This search looks among 11 crystals that contain zirconium for a formation energy of −3.16 eV/atom within 0.10 eV/atom. Candidates are taken one by one, and each is calculated with r2SCAN in VASP. The mean nearest-neighbour distance of each candidate is known from earlier calculations and is listed in the table below.

| candidate | mean nearest-neighbour distance (Å) |
|---|---|
| Zr2Pd12Si3Ge (P-6) | 2.594 |
| Zr2HfTiS8 (C222) | 2.469 |
| ZrAl2PbO6 (R32) | 1.972 |
| ZrHf2MoO8 (P-42m) | 2.052 |
| BaZrSe3 (P6_3/mmc) | 2.868 |
| Zr3HfSi4S4 (I4mm) | 2.606 |
| ZrGe5Sn4 (R3m) | 2.603 |
| ZrHfSiC (R3m) | 2.418 |
| ZrNbN2 (R-3m) | 2.244 |
| Sr2ZrSnO6 (I4/m) | 2.174 |
| ZrTaVSi6 (P2) | 2.540 |

The choice is guided by earlier results for crystals that contain zirconium, in which a larger mean nearest-neighbour distance mostly goes with a higher formation energy.

The search begins with Zr2HfTiS8, for which the formation energy is −1.61 eV/atom. Since the result is above the target, the next candidate should have a smaller mean nearest-neighbour distance. We choose ZrHf2MoO8 (2.052 Å), which gives −3.37 eV/atom. From a straight line through the two most recent results, the target corresponds to a mean nearest-neighbour distance of about 2.102 Å. The closest remaining crystal is Sr2ZrSnO6 (2.174 Å), with a result of −3.09 eV/atom. After three runs, Sr2ZrSnO6 gives −3.09 eV/atom, which meets the target of −3.16 eV/atom.